For TiVSi2 (Cmmm), we are looking for the pressure that gives a lattice parameter a of 3.4555 Å within 0.0030 Å. Each run is a PBE calculation in GPAW 26.7.0. The available settings are 0, 4, 8 and 12 GPa, and nothing in between can be run.

At 0 GPa, the starting point, the result is 3.4800 Å. Our current value is too high, and pressure usually shortens the lattice parameters. That tells us which side to search, so the next setting was 4 GPa, giving 3.4559 Å. With that inside the tolerance, we can stop. The search used two runs altogether.